The aim here is a density of 6.31 g/cm³ for MoSi2 (I4/mmm), to within 0.01 g/cm³, by adjusting the strain along [100] under uniaxial stress. Each trial is a calculation with PBEsol in VASP. Only the following settings can be computed: 0, +0.75, +1.5 and +2.25 %.

A first calculation at 0 % yields 6.34 g/cm³. With the current result too high, physics offers a clear hint: stretching a crystal usually lowers its density. Following that hint, the search moves to +1.5 %, which gives 6.28 g/cm³. If the result changed in a straight line, the target would lie at about +0.75 %. The run at +0.75 %, the nearest available setting, gives 6.31 g/cm³. The target of 6.31 g/cm³ has now been reached closely enough, and the search finishes after three runs.

Here are the same runs again, set out in a table in the sequence in which they were done.

```
strain (%)	density (g/cm³)
0	6.34
1.5	6.28
0.75	6.31
```